Finding a crystal with a given density among crystals that contain antimony

Goal: among 12 crystals that contain antimony, find one whose density is 4.21 g/cm³ within 0.09 g/cm³. Method: RPBE+D3 calculations in GPAW 26.7.0, one candidate after another. The following table shows each candidate with its known mean atomic mass.

```
candidate	mean atomic mass (u)
AlSb (zinc blende)	74.37
Al2SbAs (P-4m2)	62.66
Li3Sb (P6_3/mmc)	35.65
AlGa2SbAs2N2 (P3m1)	58.26
B4SbN3 (P-6m2)	25.88
B6Sb (R-3m)	26.66
GaSb (zinc blende)	95.74
SnPbSbP (R3m)	119.66
Sb2Te2S (R3m)	106.16
InSb (zinc blende)	118.29
Ga4SbAs3 (P-43m)	78.18
GaInSb2 (P-4m2)	107.02
```

The choice is guided by earlier results for crystals that contain antimony. In these, the crystals with a higher mean atomic mass mostly also have a higher density.

We start with InSb, which gives 5.52 g/cm³. This is too high, so the next candidate should have a lower mean atomic mass. We take AlSb, whose mean atomic mass is 74.37 u. It gives 4.17 g/cm³. The value is within the tolerance. This crystal is therefore the one sought, and the search ends after two runs.